**Screening crystals that contain aluminium by band gap**

We look for a crystal among 13 crystals that contain aluminium with a band gap of 2.84 eV. A deviation of up to 0.10 eV is accepted. Each candidate is calculated separately with ABINIT at the LDA level. The geometries come from an earlier relaxation with rev-vdW-DF2.

The table below gives the known mean atomic mass of each candidate.

| candidate | structure | mean atomic mass (u) |
|---|---|---|
| Al4In2SbN5 | P3m1 | 44.11 |
| AlB3N4 | Pmm2 | 14.43 |
| AlGa3B2N6 | P3m1 | 28.48 |
| AlB2N3 | P6_3/mcm | 15.10 |
| AlTlPN | P3m1 | 69.09 |
| AlBN2 | P-3m1 | 16.45 |
| AlBPN | P3m1 | 20.69 |
| AlB2N3 | Fmm2 | 15.10 |
| Al2B2PN3 | Pmm2 | 18.57 |
| Al2PN | P-6m2 | 24.74 |
| AlSbPN | P3m1 | 48.43 |
| AlBN2 | R3m | 16.45 |
| AlN | P6_3/mmc | 20.49 |

We pick candidates using earlier results for crystals that contain aluminium. In that group, a higher mean atomic mass mostly means a smaller band gap. For AlBPN, the first candidate, we get 0.00 eV. The value falls short. AlB2N3 (P6_3/mcm) has a lower mean atomic mass, namely 15.10 u. We calculate it and get 2.88 eV. This crystal matches the target within the tolerance. The search is done.